This search determines the pressure that brings the minimum direct gap of InBi3S6 (R3m) to 0.97 eV, within 0.01 eV. Calculations use rMS-RPBEl and are performed in VASP. The crystal structures were relaxed beforehand with r2SCAN+D3(BJ). Runs are available only at the following settings: 0, 0.5, 1 and 1.5 GPa.

Starting at 0.5 GPa, the result is 1.02 eV. Result too high. To establish the direction, the next run is at 1.5 GPa: 0.93 eV.

Assuming a linear dependence between the last two runs gives 1.06 GPa. The closest setting available, 1 GPa, yields 0.97 eV. This is within the tolerance, and the search ends.